Target lattice parameter c of NbN (NiAs type): scan over pressure

This search looked for the pressure at which NbN (NiAs type) had a lattice parameter c of 5.499 Å, within 0.005 Å. All runs used vdW-DF-cx in SIESTA 5.4.2. Runs were limited to 0, 5, 10, 15 and 20 GPa, and the answer was sought among these settings only.

Starting at 0 GPa, the calculation returned 5.551 Å.

The next setting followed from physics: pressure usually shortens the lattice parameters. As the value was too high, we ran 10 GPa, which gave 5.500 Å.

This met the requirement, and no further runs were made.